**Maximum zone-centre phonon frequency without LO shift among crystals that contain cobalt**

Problem: find one of 15 crystals that contain cobalt with a maximum zone-centre phonon frequency without LO shift of 229 cm⁻¹, allowing 10 cm⁻¹. Calculations use r2SCAN in the unnamed code, one candidate at a time. The mean nearest-neighbour distance of each candidate is known from earlier calculations and is listed below.

| candidate | mean nearest-neighbour distance (Å) |
|---|---|
| MnCoF6 (R-3) | 1.8419 |
| Li2CdCo6Si3 (Cmmm) | 2.3747 |
| CoSi (Pnma) | 2.2648 |
| LiScCo4Se8 (F-43m) | 2.4196 |
| Fe2CoSi (F-43m) | 2.4099 |
| Al2CoAu (Heusler) | 2.6052 |
| CdCo6Cu2Si3 (Cmmm) | 2.3589 |
| In2Co (P4/mmm) | 2.6572 |
| TaCo6W (P-6m2) | 2.4604 |
| MnCo5Pt2 (I4/mmm) | 2.6119 |
| LiInCo4Se8 (F-43m) | 2.4180 |
| ZrTiCo2Bi2 (P-4m2) | 2.6304 |
| GaCo (CsCl type) | 2.4631 |
| CoNiO2 (R-3m) | 1.8289 |
| Al2Co (I4/mmm) | 2.4789 |

Earlier results for crystals that contain cobalt show that those with a larger mean nearest-neighbour distance mostly have a lower maximum zone-centre phonon frequency without LO shift. This guides the choice of the next candidate. A first calculation, for LiInCo4Se8, yields a maximum zone-centre phonon frequency without LO shift of 338 cm⁻¹. The value exceeds the target, so the choice moves to a larger mean nearest-neighbour distance. MnCo5Pt2 (2.6119 Å) gives 288 cm⁻¹. The result exceeds the target. We therefore choose In2Co, whose mean nearest-neighbour distance is larger (2.6572 Å), and obtain 230 cm⁻¹. The result meets the target of 229 cm⁻¹, so this is the crystal that was looked for.